Al5In2BN8 (P3m1): adjusting pressure to reach a chosen lattice parameter a

This section searches for the pressure that brings the lattice parameter a of Al5In2BN8 (P3m1) to 3.147 Å, within 0.002 Å. All runs use PET-MAD-S 1.6 in UPET. For this question, the available settings are 0, 1.5, 3 and 4.5 GPa, and we cannot compute any values in between.

At 0 GPa, our first run yields 3.162 Å. The current value is too high, and pressure usually shortens the lattice parameters. The next setting is therefore 3 GPa. It returns 3.143 Å. The runs at 0 GPa and 3 GPa fall on opposite sides of the target. We try 1.5 GPa in between and get 3.152 Å. The target of 3.147 Å lies between the results for 1.5 GPa and 3 GPa, two neighbouring settings, but neither result falls within the tolerance. The closest is 3 GPa, with 3.143 Å. A straight line between the two results reaches the target at about 2.3 GPa.